We look for a crystal among 11 crystals that contain indium whose effective hole mass is 0.66 mₑ, to within 0.02 mₑ. Each candidate is calculated separately with PBEsol, using Quantum ESPRESSO 7.5. The following table gives, for each candidate, the band gap as found in earlier calculations.

```
candidate,band gap (eV)
Ga3In3As2P4 (Cm),0.321
In2GeSnO7 (Cm),1.679
Sc3Ga2InN6 (P2/m),1.180
Ga3InN4 (I-42m),0.978
GaIn3P4 (Amm2),0.541
AlInTeC (R3m),0.545
ScGa2InSe6 (R3),0.528
NbInPt (half-Heusler),0.520
Sc3Ga2InN6 (Cm),1.214
Al3In2As2P3 (R3m),1.287
Al4InN5 (R-3m),2.828
```

To guide the choice, we rely on a trend seen in earlier results for crystals that contain indium: where the band gap is larger, the effective hole mass is mostly larger as well.

We begin with Ga3In3As2P4. Result: 0.10 mₑ. The value falls short of the target. A candidate with a larger band gap is Ga3InN4 (0.978 eV), and its result is 0.26 mₑ. A straight line through the last two results puts the target at a band gap of about 2.620 eV. Of the remaining candidates, Al4InN5 (2.828 eV) comes nearest. It gives 0.65 mₑ. The search ends with Al4InN5, whose value of 0.65 mₑ meets the target of 0.66 mₑ, after three runs.